Finding a set minimum direct gap among crystals of three elements

Among 16 crystals of three elements, which one has a minimum direct gap of 3.47 eV, within 0.10 eV? HSE06@PBE calculations in GPAW are run for one candidate at a time. Geometries were not relaxed here. They were taken from a relaxation with PBE.

Candidates and their known mean atomic mass:

| candidate | structure | mean atomic mass (u) |
|---|---|---|
| TaNbO5 | Cm | 50.55 |
| Si3GeO8 | Cmmm | 23.74 |
| Al2GaP3 | Cc | 36.10 |
| MgHfO3 | Cmce | 50.16 |
| In3BiO6 | R3 | 64.94 |
| HfSn3O8 | R-3m | 55.22 |
| CdPbF4 | R-3m | 65.93 |
| PbAs2S4 | Pnma | 69.33 |
| NaYO2 | R-3m | 35.97 |
| Si3GeO8 | P2/m | 23.74 |
| SiSn3O8 | Cmmm | 42.68 |
| MoTe3O12 | R-3 | 41.92 |
| Ga3AlN4 | Cm | 36.52 |
| BaSnO3 | R32 | 60.81 |
| MgZn2Se3 | Pmm2 | 65.33 |
| Cs2PbO3 | Cmc2_1 | 86.84 |

For crystals of three elements, earlier results indicate that the minimum direct gap is mostly smaller where the mean atomic mass is higher. The search uses this to decide which candidate to try.

Run 1 is Si3GeO8 (Cmmm). Its minimum direct gap comes out as 5.55 eV. Above the target. A higher mean atomic mass is needed, so TaNbO5 comes next, with 50.55 u. Its result is 4.83 eV. Too high, so the search moves to a higher mean atomic mass. PbAs2S4 has 69.33 u and gives 1.56 eV. A straight line through the last two points meets the target near a mean atomic mass of 58.36 u. Among those left, BaSnO3 is nearest with 60.81 u. Its result is 2.82 eV. A straight line through the last two results puts the target at a mean atomic mass of about 56.41 u. Of the candidates left, HfSn3O8 comes nearest, with 55.22 u. It gives 3.54 eV. This is the crystal searched for. The search ends.